Lattice parameter a of Zr2Pb4Sb2O13 (Imm2) as a function of pressure

This search varies the pressure for Zr2Pb4Sb2O13 (Imm2). The target is a lattice parameter a of 7.555 Å, give or take 0.007 Å. The calculations use PET-MAD-S 1.6 in UPET. The settings available for runs are 0, 3, 6 and 9 GPa, and no others.

At 6 GPa, the first run yields 7.457 Å. The value so far is too low. We know that pressure usually shortens the lattice parameters. This points to 3 GPa as the next setting. It gives 7.502 Å.

A straight line through the last two runs reaches the target at about −0.5 GPa. The nearest available setting is 0 GPa. It gives 7.552 Å. This is within the tolerance of the target, 7.555 Å. The search ends here, after three runs.